We now ask which of 10 crystals of space group Imm2 has a formation energy of −3.496 eV/atom, within 0.100 eV/atom, calculating the formation energy for one candidate at a time with MACE-MPA-0+D3(BJ) in MACE 0.3.16.

The mean atomic mass of each candidate is known beforehand and is listed below.

| candidate | mean atomic mass (u) |
|---|---|
| LuGaO3 | 58.5 |
| ZnCdSn2O4 | 59.9 |
| SiGeSn2O8 | 38.8 |
| Li4NbBi2SbO12 | 42.6 |
| Al2BSbAs2 | 56.1 |
| CaSc2TiO6 | 27.4 |
| YScAlN3 | 33.8 |
| Zn2CdSnO4 | 53.2 |
| Ag2Bi2SO3 | 89.2 |
| GaIn4SbAs4 | 95.0 |

For crystals of space group Imm2, earlier results suggest that the mean atomic mass and the formation energy tend to rise together: a higher mean atomic mass mostly comes with a higher formation energy. This helps us choose among the candidates. Our first choice is YScAlN3, for which we obtain −1.591 eV/atom. This is too high, so a crystal with a lower mean atomic mass is chosen next: CaSc2TiO6, with a mean atomic mass of 27.4 u. It gives −3.443 eV/atom. That falls within the tolerance, so the search ends here with this crystal after two runs.